At which strain along [100] under uniaxial stress does the volume per atom of Ba2TiSnO6 (P4/mmm) come to 13.548 Å³, within 0.008 Å³? We find out with rigid-ion Morse in LAMMPS 22 Jul 2025. We restrict the search to the settings we can compute, which are 0, +1, +2 and +3 %.

We begin with 0 %. This gives 13.441 Å³. Here stretching a crystal usually gives it more volume. Our result is too low, so +1 % is the sensible next step. It yields 13.494 Å³. Fit a straight line to the last two points. It predicts the target at about +2.0 %. At +2 %, the nearest setting, we obtain 13.549 Å³. This meets the target of 13.548 Å³. The search ends.

Here are all the runs in order.

| strain (%) | volume per atom (Å³) |
|---|---|
| 0 | 13.441 |
| 1 | 13.494 |
| 2 | 13.549 |